Calculations at the LDA level with CP2K 2026.2 were used to find the pressure for which the lattice parameter c of GaCu6Sb (Pmm2) equals 4.47 Å to within 0.01 Å. No runs are possible at settings other than 0, 5, 10 and 15 GPa.

The first calculation, performed at 15 GPa, yielded 4.43 Å. The value obtained so far was too low. Since pressure usually shortens the lattice parameters, the search moved to 10 GPa, which gave 4.47 Å. The deviation from the target of 4.47 Å is smaller than the tolerance, and the search was stopped at this point.